To find which of 10 crystals of space group P3m1 has a minimum optical phonon frequency of 31 cm⁻¹ within 2 cm⁻¹, I calculated the minimum optical phonon frequency for one candidate at a time with PET-OMat-S in UPET.

For each candidate, the mean nearest-neighbour distance is known from earlier work. The table lists them.

| candidate | mean nearest-neighbour distance (Å) |
|---|---|
| ZnBeTeSe | 2.3594 |
| ZrNbCN | 2.2590 |
| MgHgSe2 | 2.6360 |
| AlGaBP3 | 2.1771 |
| Al5GaAs3P3 | 2.4137 |
| VGeSnC | 2.1401 |
| CaGeP2 | 2.4233 |
| Si7PbC8 | 1.9081 |
| Al3Ga3BiAs5 | 2.5055 |
| AlGa2In3As6 | 2.5497 |

Looking at earlier results for crystals of space group P3m1, the ones with a larger mean nearest-neighbour distance mostly show a lower minimum optical phonon frequency, so the mean nearest-neighbour distance serves as a guide in the choice.

The calculation for ZnBeTeSe, the first candidate, gives 58 cm⁻¹. We are above the target, so I chose Al3Ga3BiAs5, which has a larger mean nearest-neighbour distance (2.5055 Å). The calculation gives 32 cm⁻¹. So this crystal is the one, found after two runs.